This section looks for a mean nearest-neighbour distance of 2.68 Å, within 0.03 Å, among 9 crystals of space group Pm. We compute the mean nearest-neighbour distance of each candidate separately, with r2SCAN in VASP.

We already know the mean atomic mass of every candidate. The values are listed here.

| candidate | mean atomic mass (u) |
|---|---|
| NaLiH2S2 | 16 |
| Ge4Te3Se | 94 |
| ScAl3In4N8 | 44 |
| Si4GeSn2C5 | 40 |
| Cs4ZnHgCl8 | 77 |
| Si3Sn2Pb3 | 118 |
| Ta2NbPC2 | 85 |
| AlGa2InPN3 | 44 |
| MgZnCd2Se4 | 79 |

In earlier results for crystals of space group Pm, the mean atomic mass and the mean nearest-neighbour distance mostly rise together. A higher mean atomic mass thus points to a larger mean nearest-neighbour distance. This guides the choice.

1. ScAl3In4N8 is calculated first. It gives 1.99 Å.
2. This lies below the target. We therefore try Ge4Te3Se, whose mean atomic mass is higher, at 94 u. Its result is 2.71 Å.

This is the crystal that was sought.